For BaTiO3 (cubic perovskite), the biaxial strain in the (001) plane was sought at which the volume per atom equalled 12.950 Å³ to within 0.020 Å³. All runs used rigid-ion Morse in LAMMPS. Only the settings -1.5, -0.75, 0, +0.75 and +1.5 % were available for runs.

A first calculation at 0 % returned 12.825 Å³. The last result was too low. The next setting, +0.75 %, was chosen on the side indicated by the fact that stretching a crystal usually gives it more volume. It gave 12.909 Å³. The step had not gone far enough. Going on to +1.5 % gave 12.996 Å³. Although 12.950 Å³ fell between the results for +0.75 % and +1.5 %, neither was within the tolerance, and these two settings were adjacent. The closest run was +0.75 %, which gave 12.909 Å³. By linear interpolation, the target corresponded to about +1.10 %.